The question was which of 12 crystals of three elements had a minimum direct gap of 1.139 eV, within 0.040 eV. I calculated the minimum direct gap for one candidate at a time with LAK in VASP. The geometries came from an earlier relaxation with PBE+D3(BJ).

Each candidate's mean atomic mass was known in advance and is given here.

```
candidate,mean atomic mass (u)
CdSnO2 (I4mm),66
WMoS4 (Pm),68
ZrHf2S6 (R-3),71
Sn4Se3S5 (Pm),73
Ga3InS4 (P3m1),57
WSeS (R3m),98
Ga3InTe4 (P3m1),104
ZrHf4Se10 (P-3m1),106
W4Se3S5 (P1),94
Mo2TeSe3 (P3m1),93
Ga3InSe4 (P3m1),80
Sb2Te2Se (R3m),116
```

For crystals of three elements, a higher mean atomic mass had mostly gone with a smaller minimum direct gap in earlier results. I chose candidates with that in mind. First I calculated Sb2Te2Se. Its minimum direct gap was 0.175 eV. Since the value was too low, I went for Ga3InSe4, with a lower mean atomic mass of 80 u. It came out at 1.450 eV. Joining the last two results with a straight line gave about 89 u for the mean atomic mass needed. I picked Mo2TeSe3 (93 u), the nearest one left, and got 1.147 eV. With this crystal inside the tolerance, the search was complete after three runs.